The objective is a maximum atomic spin moment of 1.26 μB for TaFeS4 (Cmmm), to within 0.01 μB, by adjusting the biaxial strain in the (001) plane. Each run is a PBE calculation in GPAW. Only the following settings can be evaluated: -0.5, 0, +0.5 and +1 %.

An initial run is made at +0.5 % and gives 1.37 μB. This is above the target. As a single run does not show in which direction to move, a second run is made at +1 %. It gives 1.45 μB. A straight line through the last two runs reaches the target at about -0.19 %. The nearest available setting is 0 %, which gives 1.31 μB. A linear estimate from the last two runs places the target near -0.36 %. The run is therefore made at -0.5 %, the closest available setting, and gives 1.26 μB. The result is close enough to the target, and the search stops after four runs.